## Screening crystals of space group I-4 that contain nitrogen for a chosen maximum zone-centre phonon frequency without LO shift

Which of 10 crystals of space group I-4 that contain nitrogen has a maximum zone-centre phonon frequency without LO shift of 781 cm⁻¹, within 8 cm⁻¹? We calculate the maximum zone-centre phonon frequency without LO shift one candidate at a time with MACE-MPA-0 in MACE 0.3.16. We already have the volume per atom of every candidate from earlier calculations. The table shows them.

```
candidate  volume per atom (Å³)
Sc2AlGaN4                 12.82
Zn2InPN4                  11.94
ScZn2PN4                  11.57
Zn2AlPN4                  10.68
MgSi2GeN4                 11.70
TlGe2AsN4                 14.31
YTlGe2N4                  14.68
HfSi5N8                   10.66
AlGa4N5                   11.47
Zn2GaPN4                  10.91
```

In crystals of space group I-4 that contain nitrogen, a lower maximum zone-centre phonon frequency without LO shift mostly goes with a larger volume per atom, according to earlier results. This guides the search.

We start with HfSi5N8, which gives 916 cm⁻¹.

Since the result is too high, the next candidate has a larger volume per atom: Sc2AlGaN4, at 12.82 Å³, giving 612 cm⁻¹.

From the last two results, a straight line gives about 11.62 Å³ for the volume per atom. We take ScZn2PN4 (11.57 Å³) and get 795 cm⁻¹.

The linear estimate is a volume per atom of about 11.67 Å³. The closest remaining candidate is MgSi2GeN4, at 11.70 Å³, which gives 863 cm⁻¹.

Against the rule of thumb, MgSi2GeN4 moves away from the target. The volume per atom is not all that matters. Since the result is too high, the next candidate has a larger volume per atom: Zn2InPN4, at 11.94 Å³, giving 783 cm⁻¹.

This crystal is the one we were looking for.